### Data on LaLuO3 (P3m1): strain normal to the plane versus biaxial strain in the (0001) plane

At which biaxial strain in the (0001) plane does the strain normal to the plane of LaLuO3 (P3m1) come to -2.4 %, within 0.2 %? The question was answered with WC calculations carried out in GPAW. Runs are available at -2, -1, +1 and +2 % and at no other settings, which means the setting in question can only be one of these.

At -1 %, the first value obtained is 1.2 %. It is known that a crystal that is stretched in a plane usually gets thinner across it. With the current value too high, this pointed the search toward +1 %, and the run there gave -1.2 %. A linear estimate from the last two results places the target near +2.0 %. The closest setting available is +2 %, where the value is -2.4 %. That is close enough to -2.4 % to fall within the tolerance, and no further runs were needed.